Task: among 9 crystals of space group Pmc2_1, find one with a minimum direct gap of 1.1 eV (tolerance 0.2 eV). Method: HSE06@PBE, in GPAW 26.7.0, one candidate per run. The crystal structures were relaxed beforehand with PBE.

Known in advance, the mean atomic mass of every candidate:

| candidate | mean atomic mass (u) |
|---|---|
| MgZnSi2O6 | 24 |
| SiGe | 50 |
| MgZnSn2O6 | 42 |
| LiHO | 8 |
| GaAlN2 | 31 |
| CaF2 | 26 |
| InAlN2 | 42 |
| MgZnGe2O6 | 33 |
| AgBiO2 | 87 |

Trend for crystals of space group Pmc2_1 from earlier results: higher mean atomic mass, mostly smaller minimum direct gap. The candidates are chosen accordingly.

First, MgZnSn2O6. Result: 3.0 eV. Too high. Next candidate, higher in mean atomic mass: SiGe (50 u), with 1.2 eV. The target is 1.1 eV, and this crystal meets it. Total: two runs.